Calculations with r2SCAN in GPAW are used to find the thickness of a film with (11-20) faces that brings the electron affinity of Zn4SeS3 (P3m1) to 3.307 eV within 0.020 eV. Calculations are available only at the following settings: 3.8, 5.7, 7.7 and 9.6 Å.

A first calculation at 3.8 Å yields 2.919 eV. With the first run at the limit of the range giving too low a value, the remaining settings all lie on one side of it. Of these, 5.7 Å is taken next. The result is 3.225 eV. The previous step moved toward the target without reaching it. A run further on, at 9.6 Å, yields 3.320 eV. This satisfies the tolerance, and the search is concluded.

The runs described above are listed below in the order in which they were made.

| thickness (Å) | electron affinity (eV) |
|---|---|
| 3.8 | 2.919 |
| 5.7 | 3.225 |
| 9.6 | 3.320 |